The question is at which strain along [010] under uniaxial stress the transverse strain of ZrHfN (Cmmm) comes to -0.24 %, within 0.04 %. The runs use r2SCAN in the unnamed plane-wave code. The choice of setting is limited to -2, -1, +1 and +2 %.

The search starts at -2 %. The result is 0.46 %. Result so far: too high. From physics, a crystal that is stretched in one direction usually shrinks across it. The search therefore continues with -1 %, which gives 0.22 %. Drawing a straight line through the last two results points to about +0.9 %. The next run is at +1 %, the nearest possible. It gives -0.22 %. This is close enough. The search stops.